We looked for the biaxial strain in the (001) plane at which the strain normal to the plane of AsSI (Pnma) comes to 1.0 %, give or take 0.2 %. All runs were done with r2SCAN+D3(BJ) in VASP. Keep in mind that results exist only at -2, -1, +1 and +2 %.

The first run, at +2 %, gives −1.3 %. The value so far is too low. Since a crystal that is stretched in a plane usually gets thinner across it, the next setting to try is +1 %, which gives −0.6 %. A straight line through the last two runs reaches the target at about −1.3 %. The nearest available setting is −1 %, which gives 0.7 %. Still short of the target, though moving the right way. Going on to −2 % gives 1.5 %. No setting hits the target of 1.0 %. The results for −2 % and −1 %, which are neighbours, lie on either side of it, but neither is within the tolerance. The closer of the two is −1 %, with 0.7 %. A straight line between the two results reaches the target at about −1.4 %.

The table below lists every run from the text above, from first to last.

<table>
<tr><th>strain (%)</th><th>normal strain (%)</th></tr>
<tr><td>2</td><td>−1.3</td></tr>
<tr><td>1</td><td>−0.6</td></tr>
<tr><td>−1</td><td>0.7</td></tr>
<tr><td>−2</td><td>1.5</td></tr>
</table>